**Tuning the mean nearest-neighbour distance of MgPb2SeS2 (Immm) by biaxial strain in the (001) plane**

This section finds the biaxial strain in the (001) plane at which the mean nearest-neighbour distance of MgPb2SeS2 (Immm) comes to 2.8283 Å, within 0.0030 Å, using calculations with revPBE in GPAW 26.7.0. Calculations are available only at -3.6, -2.4, -1.2 and 0 %.

At 0 %, the first calculation gives 2.8499 Å.

So far the value is too high. It is known that stretching a crystal usually moves its atoms apart, and this points to -1.2 % as the next setting. The calculation there gives 2.8266 Å.

Since the value is now within the tolerance, no further runs are needed. The search took two runs in all.

To hit exactly 2.8283 Å, interpolation between the runs suggests a setting of about -1.11 %.